Picking one of the films with (10-10) faces by its electron affinity

The target is an electron affinity of 3.968 eV, with a tolerance of 0.070 eV. There are 14 films with (10-10) faces to choose from. We calculate them one at a time, with PBE in GPAW.

Here is a table of the band gap for all candidates. The values come from earlier calculations.

\begin{tabular}{lrrr}
\hline
candidate & crystal structure & film & band gap (eV) \\
\hline
LiZnSb(10-10) & P6\_3mc & 15.5 Å & 0.3 \\
MgS(10-10) & P6\_3mc & 10.5 Å & 0.3 \\
TlBiTe2(10-10) & R-3m & 6.6 Å & 0.1 \\
ZnPbSeS(10-10) & P6\_3mc & 6.8 Å & 2.0 \\
Mg3Te2Se(10-10) & P6\_3mc & 3.9 Å & 2.7 \\
Mg3Cd3Te2SeS3(10-10) & P31m & 19.5 Å & 1.5 \\
MgCd2O3(10-10) & P-3m1 & 5.6 Å & 0.7 \\
Al6As5P(10-10) & P31m & 18.1 Å & 1.5 \\
CdSe(10-10) & wurtzite & 15.2 Å & 1.0 \\
AlP(10-10) & wurtzite & 13.4 Å & 1.8 \\
BeTe(10-10) & wurtzite & 13.8 Å & 2.0 \\
LiI(10-10) & wurtzite & 7.9 Å & 4.5 \\
ZrSiC2(10-10) & P6\_3mc & 8.8 Å & 0.5 \\
ZnHgSe2(10-10) & P6\_3mc & 11.0 Å & 0.6 \\
\hline
\end{tabular}

We can use earlier results for films with (10-10) faces. In these, a larger band gap usually comes with a smaller electron affinity. So the band gap helps us choose. First we calculate CdSe(10-10). The result is 4.703 eV. The target is lower than this. We move to a crystal with a larger band gap. That is ZnPbSeS(10-10), at 2.0 eV. The result is 3.365 eV. This falls short of the target. Next we look for a smaller band gap. We take Mg3Cd3Te2SeS3(10-10), whose band gap is 1.5 eV. It yields 4.368 eV. A straight line through the last two results puts the target at a band gap of about 1.7 eV. Of the remaining candidates, AlP(10-10) comes nearest (1.8 eV), and it gives 3.926 eV. Here we have found the crystal we were looking for. No more candidates need checking.